The question is at which pressure the lattice parameter c of AlFePtRh (Pmmm) reaches 4.0658 Å, within 0.0020 Å. Calculations with PET-OMat-S in UPET 0.3.1 are used to answer it. Calculations could be carried out only at the following settings: 0, 1.5, 3 and 4.5 GPa.

The initial run at 0 GPa returned 4.0869 Å. It is known that pressure usually shortens the lattice parameters. As the present value is too high, the search moved to 1.5 GPa, which gave 4.0764 Å. The last two results, joined by a straight line, indicate roughly 3.0 GPa. At 3 GPa, the closest setting, the result was 4.0660 Å. The result agrees with the target of 4.0658 Å within the tolerance, so no further runs are needed. The search took three runs.